Which of 10 films with (11-20) faces has an electron affinity of 3.2 eV within 0.1 eV? To answer this, candidates were calculated one after another using PBE as implemented in CP2K. Each candidate's band gap is already known from earlier calculations, and the values are tabulated as follows.

```
candidate	crystal structure	film	band gap (eV)
Sc2SeC(11-20)	R3m	5.7 Å	0.725
CaTiTeO2(11-20)	P3m1	3.7 Å	1.646
Ga2SbAs(11-20)	R3m	8.5 Å	0.782
Ga2InAs2P(11-20)	P3m1	10.3 Å	0.952
Ge2SnTeSe2(11-20)	P3m1	4.1 Å	1.016
GaInAs2(11-20)	R3m	8.3 Å	0.918
SrCuP(11-20)	P6_3/mmc	8.3 Å	0.630
LaCuO2(11-20)	R-3m	9.5 Å	2.010
LiGaTe2(11-20)	R3m	19.8 Å	0.158
SiGe2C(11-20)	P3m1	7.2 Å	0.208
```

Among films with (11-20) faces, a larger band gap has in earlier results mostly gone with a smaller electron affinity. The selection of candidates was guided accordingly.

The first candidate is GaInAs2(11-20), for which the electron affinity comes out at 3.9 eV.

This is too high, so a crystal with a larger band gap was chosen next: CaTiTeO2(11-20), with a band gap of 1.646 eV. It gives 2.8 eV.

As the result falls short of the target, we turned to Ge2SnTeSe2(11-20), whose band gap is smaller (1.016 eV). The calculated value is 3.9 eV.

After three runs, the search was stopped without a match. On the basis of the results obtained and the rule used to guide the search, the crystal sought should have a band gap between 1.016 eV and 1.646 eV, but none of the untried candidates falls within this range. The closest value found was that of CaTiTeO2(11-20), at 2.8 eV.